For ZrHf3O8 (I-42m), the strain along [001] under uniaxial stress is varied until the mean nearest-neighbour distance is within 0.001 Å of 2.049 Å. All runs use PET-MAD-S 1.6 in UPET 0.3.1. No runs are provided outside the set 0, +1, +2 and +3 %.

Run 1: 0 %, result 2.061 Å.

After the first run, at a boundary setting, the value exceeded the target. The search continues on the one remaining side with +1 %, which yields 2.057 Å.

The last two runs, joined by a straight line, give an estimate of +3.0 %. At +3 %, the nearest setting available, the result is 2.050 Å.

That lies within the tolerance, so no further runs are made.